### Locating the biaxial strain in the (001) plane at which ZnAl2SnN4 (Pm) attains a given mean nearest-neighbour distance

Using VASP with r2SCAN, we determine the biaxial strain in the (001) plane at which the mean nearest-neighbour distance of ZnAl2SnN4 (Pm) comes to 1.934 Å, allowing a tolerance of 0.001 Å. Runs are limited to -1, 0, +1 and +2 %, and no intermediate settings are available.

Starting at 0 %, we obtain 1.918 Å. Physically, stretching a crystal usually moves its atoms apart. As the value so far is too low, the next run was made with +1 %, which yields 1.926 Å. A linear estimate from the last two results places the target near +2.0 %. We therefore run at +2 %, the closest available setting, and obtain 1.934 Å. The target value is thus reached within the tolerance, and the search ends at this point.